At which strain along [100] under uniaxial stress does the density of SrPt2As2 (P4/nmm) reach 10.11 g/cm³, within 0.01 g/cm³? Calculations with PBE in VASP 6.6.1 answer this question. Runs are restricted to -1.5, -0.75, 0, +0.75 and +1.5 %, and no intermediate settings can be computed.

At 0 %, the first run gives 10.15 g/cm³. It is known that stretching a crystal usually lowers its density. As the current value is too high, the next setting is +1.5 %, and it gives 10.10 g/cm³. Since the result falls within the tolerance of the target, the search ends. By interpolation, the value of exactly 10.11 g/cm³ corresponds to about +1.200 %.